Solving for the biaxial strain in the (001) plane at which Si11Ge (Cm) reaches a target volume per atom

We seek the biaxial strain in the (001) plane at which Si11Ge (Cm) has a volume per atom of 21.35 Å³, within 0.05 Å³. The calculations use PET-MAD-S 1.6 in UPET. The available settings are 0, +1.2, +2.4 and +3.6 %. No others can be used.

A run at 0 % comes first. It returns 20.36 Å³.
The value so far is too low. We know that stretching a crystal usually gives it more volume. The next setting is therefore +2.4 %. It gives 21.01 Å³.
From the last two runs, a straight line gives about +3.7 %. We take +3.6 %, the nearest setting. It returns 21.34 Å³.
This is close enough. The search is complete after three runs.